The target is a density of states near the Fermi level of 0.579 states/eV per atom, within 0.010 states/eV per atom. There are 12 crystals of space group P2/m that contain tellurium to choose from. Each is calculated in turn with LDA in FLEUR. These calculations start from structures relaxed with a different method, rev-vdW-DF2.

The mean atomic mass is known for all candidates. It is listed below.

| candidate | mean atomic mass (u) |
|---|---|
| HfPtTe4 | 147.33 |
| HfTaTe4 | 144.97 |
| MoSnTe4 | 120.84 |
| CrPtTe4 | 126.25 |
| ReSnTe4 | 135.89 |
| PdPtTe4 | 135.32 |
| VPtTe2Se2 | 109.86 |
| ZrMoTe4 | 116.26 |
| TaRuTe4 | 132.07 |
| TaFeTe4 | 124.53 |
| TiSnTe4 | 112.83 |
| TiPtTe4 | 125.56 |

Among crystals of space group P2/m that contain tellurium, a higher mean atomic mass mostly goes with a lower density of states near the Fermi level. This follows from earlier results and guides the search.

The search begins with VPtTe2Se2. Its density of states near the Fermi level is 0.627 states/eV per atom.

Since the value is too high, we move to a higher mean atomic mass. The candidate is ZrMoTe4 (116.26 u), which gives 0.713 states/eV per atom.

The result for ZrMoTe4 moved away from the target, against the rule of thumb. So the mean atomic mass is not all that counts. The search goes on. Since the value is too high, we move to a higher mean atomic mass. The candidate is TaRuTe4 (132.07 u), which gives 0.463 states/eV per atom.

Joining the last two results by a straight line points to a mean atomic mass near 124.73 u. TaFeTe4 is nearest among those left, with 124.53 u, and gives 0.570 states/eV per atom.

This crystal meets the target. The search took four runs.